The target is a maximum zone-centre phonon frequency without LO shift of 225.44 cm⁻¹, with a tolerance of 20.00 cm⁻¹. We compute candidates from 14 crystals that contain magnesium one after the other, using r2SCAN in VASP.

The following table gives the mean nearest-neighbour distance of the candidates, as obtained in earlier calculations.

| candidate | structure | mean nearest-neighbour distance (Å) |
|---|---|---|
| Mg2VGaP4 | I-4 | 2.347 |
| MgSiN2 | I-42d | 1.835 |
| Mg3Sb2P4 | P-43m | 2.637 |
| MgZr | R-3m | 3.068 |
| Mg4GeSn | P4/mmm | 2.820 |
| CaMg2AsP | P3m1 | 2.689 |
| Mg2Si | antifluorite | 2.740 |
| MgGeN2 | P3m1 | 1.874 |
| MgSiAs2 | P3m1 | 2.375 |
| Mg4PCl5 | P-62m | 2.492 |
| MgIn2Se4 | I-42m | 2.589 |
| MgCdSe2 | R3m | 2.593 |
| Mg2PCl | P-6m2 | 2.583 |
| K2Mg2SbP | P4mm | 2.994 |

Among crystals that contain magnesium, a larger mean nearest-neighbour distance has mostly gone together with a lower maximum zone-centre phonon frequency without LO shift in earlier results, and the search makes use of this.

The first candidate is MgCdSe2, and its maximum zone-centre phonon frequency without LO shift comes out as 282.96 cm⁻¹.

This is too high, so we take a crystal with a larger mean nearest-neighbour distance next: Mg2Si, whose mean nearest-neighbour distance is 2.740 Å. It gives 286.44 cm⁻¹.

The result for Mg2Si moves away from the target, against the rule of thumb. The mean nearest-neighbour distance is not all that counts. We continue the search. To lower the result, we pick Mg4GeSn, whose mean nearest-neighbour distance is larger at 2.820 Å. The calculation gives 319.35 cm⁻¹.

The rule of thumb fails for Mg4GeSn, so more than the mean nearest-neighbour distance matters here. We go on with the search. To lower the result, we pick K2Mg2SbP, whose mean nearest-neighbour distance is larger at 2.994 Å. The calculation gives 307.27 cm⁻¹.

Since the result is too high, we go to a larger mean nearest-neighbour distance: MgZr, at 3.068 Å, gives 234.25 cm⁻¹.

With its value inside the tolerance around the target of 225.44 cm⁻¹, this crystal completes the search after five runs.